Goal: a minimum direct gap of 4.86 eV for RuO4 (C2/c), within 0.01 eV, by adjusting the biaxial strain in the (001) plane. Calculations: DD-r2SCANH, VASP. I used structures that had already been relaxed with r2SCAN+D3(BJ). Runs are possible at -1, 0, +1 and +2 % and at no other settings.

The first run, at 0 %, gives 4.75 eV. Since the result is too low and I could not yet tell which way to move, I tried +2 %: 4.86 eV. That is close enough to 4.86 eV, so I ended the search here.